Which pressure gives LaLuAl2O6 (P4/mmm) a lattice parameter c of 7.427 Å, allowing 0.003 Å? The answer comes from calculations with PET-OMat-S, run in UPET 0.3.1. Runs can only be done at 0, 1.5, 3 and 4.5 GPa. Nothing in between is available.

At 0 GPa, the first calculation yields 7.483 Å. We know that pressure usually shortens the lattice parameters. With the value so far too high, the next setting to try is 1.5 GPa. It gives 7.464 Å. The linear estimate from the last two runs puts the target near 4.4 GPa. We run at 4.5 GPa, the closest setting, and obtain 7.428 Å. That is close enough to the target of 7.427 Å, so the search stops here after three runs.

For reference, the runs are collected here in the order in which they were carried out.

| pressure (GPa) | c (Å) |
|---|---|
| 0 | 7.483 |
| 1.5 | 7.464 |
| 4.5 | 7.428 |